We want to find the shear strain ε_xy at which Ir (fcc) has a shortest interatomic distance of 2.679 Å, give or take 0.003 Å. To find it, we run r2SCAN calculations in the unnamed plane-wave code. The available settings are limited to 0, +0.29, +0.57, +0.86, +1.14, +1.43, +1.71 and +2 %.

At 0 %, the first calculation yields 2.719 Å. The value from the first run, made at one end of the range of settings, is too high. The remaining candidates all lie on one side of it. Taking +0.86 % next, we get 2.695 Å. A linear estimate from the last two runs points to about +1.43 %. The nearest setting we can use is +1.43 %, and it gives 2.680 Å. The result falls within the tolerance, so the search is finished after three runs.